Which of the 12 crystals of space group P3m1 has a density of 3.846 g/cm³, within 0.200 g/cm³, is found by calculating candidates in turn with vdW-DF-cx in SIESTA 5.4.2. Known in advance for every candidate: the mean atomic mass.

| candidate | mean atomic mass (u) |
|---|---|
| Si3Ge2PbC2 | 58 |
| SnTeS | 93 |
| AlGaPN | 35 |
| ScGaGe2Te5 | 100 |
| ScInSiS | 55 |
| Pt3Te2Se4 | 128 |
| Ga2InBi2Sb | 132 |
| HfTi2CN2 | 52 |
| Ti2V3MoN6 | 36 |
| ZnHgSe2 | 106 |
| ScGe2SbTe5 | 106 |
| PtTeS | 118 |

For crystals of space group P3m1, earlier results indicate that the density is mostly higher where the mean atomic mass is higher. The choice of candidates follows this trend.

First candidate: PtTeS, with 9.469 g/cm³. The last result is too high, so the next candidate has a lower mean atomic mass: AlGaPN, with 35 u. It gives 3.698 g/cm³. The result is within the tolerance, so this is the crystal that was looked for.